The aim was to find the biaxial strain in the (110) plane at which the volume per atom of Ba2ZrSnO6 (P4/mmm) reached 14.99 Å³, within 0.04 Å³. This was answered with PBEsol calculations in CP2K 2026.2. Runs were possible only at the following settings: 0, +1.2, +2.4 and +3.6 %.

The first run, at +2.4 %, gave 15.29 Å³. The result up to this point was too high, and stretching a crystal usually gives it more volume. The search therefore went on with 0 %, which gave 14.76 Å³.

From the last two runs, a linear estimate pointed to about +1.0 %. At +1.2 %, the nearest setting available, the result was 15.02 Å³. This was within the tolerance, and the search ended after three runs.